This search looked for a density of states near the Fermi level of 0.241 states/eV per atom, within 0.030 states/eV per atom, among 11 films that contain vanadium. The density of states near the Fermi level was computed candidate by candidate with PBE in the unnamed plane-wave code.

The mean nearest-neighbour distance of each candidate was known from earlier calculations and is listed below.

\begin{tabular}{lrrr}
\hline
candidate & crystal structure & film & mean nearest-neighbour distance (Å) \\
\hline
HfVWC3(11-20) & P3m1 & 4.7 Å & 2.083 \\
VNiPt(010) & Imm2 & 11.0 Å & 2.539 \\
Nb4V2C3(110) & C2/m & 6.0 Å & 2.061 \\
VSn2(010) & Fddd & 9.5 Å & 2.653 \\
Zr2TiVSi4(100) & – & 8 Å, V at the surface & 2.495 \\
LiLaVO4(100) & P4/nmm & 5.7 Å & 1.977 \\
TiVSi4(010) & Amm2 & 8.7 Å & 2.463 \\
TiVO4(100) & I-4m2 & 5.7 Å & 1.846 \\
VSiGe(110) & F222 & 8.2 Å & 2.484 \\
VSiC2(11-20) & P3m1 & 4.7 Å & 1.852 \\
Ta5V2N7(11-20) & – & 10 Å, V at the surface & 2.136 \\
\hline
\end{tabular}

Earlier results for films that contain vanadium showed that those with a larger mean nearest-neighbour distance mostly had a higher density of states near the Fermi level. This trend guided the choice of candidates.

Candidate 1, VSiC2(11-20), gave a density of states near the Fermi level of 0.398 states/eV per atom. Too high. A smaller mean nearest-neighbour distance was sought, and TiVO4(100), at 1.846 Å, gave 0.255 states/eV per atom. The match was found here, after two runs.